To find the pressure for which the lattice parameter a of TiSnPbC (Pmm2) equals 3.41 Å within 0.01 Å, we run a series of LDA calculations in SIESTA 5.4.2. The choice is restricted to the settings 0, 1, 2 and 3 GPa, since runs are possible at these values only.

Our first run is at 1 GPa and gives 3.45 Å. It is well established that pressure usually shortens the lattice parameters. With the current value too high, the sensible next choice is 2 GPa, and it yields 3.43 Å. A linear estimate from the last two results puts the target near 3.0 GPa. We therefore run at 3 GPa, the closest available setting, and obtain 3.41 Å. That is within the tolerance, so the search stops here.